This section determines the biaxial strain in the (001) plane at which CdPb3Te4 (Pm-3m) attains a volume per atom of 32.9 Å³, with a tolerance of 0.1 Å³. All runs use PET-OMAD-S in UPET 0.3.1. The settings open to calculation are 0, +0.8, +1.6 and +2.4 %.

The first run, at 0 %, gives 32.0 Å³. The value so far is too low. It is known that stretching a crystal usually gives it more volume. The next setting is therefore +1.6 %, on the side this points to. It gives 32.9 Å³. The tolerance is satisfied. The search therefore ends.